The aim is to find the strain along [0001] under uniaxial stress at which the transverse strain of MgSn3 (P6_3/mmc) reaches 0.11 %, to within 0.03 %. The transverse strain is calculated with r2SCAN in the unnamed code. Calculations are available only at the following settings: -1, -0.5, +0.5 and +1 %.

At +1 %, the first run yields -0.26 %. The next run uses +0.5 % and gives -0.14 %. This choice follows from the value so far being too low, since a crystal that is stretched in one direction usually shrinks across it.

A straight line through the last two runs reaches the target at about -0.54 %. The nearest available setting is -0.5 %, which gives 0.12 %. That is close enough to 0.11 %, and no further runs are made. In total three runs were needed.